# Search for the strain along [001] under uniaxial stress that gives FeS2 (Pnnm) a target minimum direct gap

The question is at which strain along [001] under uniaxial stress the minimum direct gap of FeS2 (Pnnm) reaches 1.409 eV, within 0.004 eV. Calculations with PW91 in FLEUR answer it. The calculations used structures relaxed earlier with LDA. No runs can be made at settings other than -1.6, -0.8, 0, +0.8 and +1.6 %.

The first setting is 0 %. It yields 1.367 eV. The value falls short of the target. One result does not fix the direction. A second run at -1.6 % yields 1.320 eV. A linear estimate from the last two runs gives about +1.43 %. The closest setting available is +1.6 %. The run there gives 1.407 eV. The condition is fulfilled. No further runs are needed.